### Which of the crystals of space group Cm that contain oxygen has the wanted density?

Using PBE+D3 in SIESTA, I calculate the density of one candidate at a time until one of 9 crystals of space group Cm that contain oxygen reaches 4.62 g/cm³, within 0.03 g/cm³. The following list shows the mean atomic mass of all candidates, which is available before the search begins.

```
candidate    mean atomic mass (u)
Zn2CdO3                        49
MgCd2O3                        50
Mg2ZnCd3O6                     46
MgZnCdO3                       42
Mg2Zn3CdO6                     38
Al2GaInSiO8                    30
Na4SiGeO6                      24
MgZn2CdO4                      41
MgZn2O3                        34
```

Earlier results for crystals of space group Cm that contain oxygen show that those with a higher mean atomic mass mostly have a higher density. I use this to guide my choice. For Zn2CdO3, the first crystal I calculate, the result is 5.93 g/cm³. Since the value is too high, I choose a crystal with a lower mean atomic mass, namely MgZn2O3 at 34 u. Its result is 4.62 g/cm³. With this crystal I have found the one with 4.62 g/cm³, after two runs in all.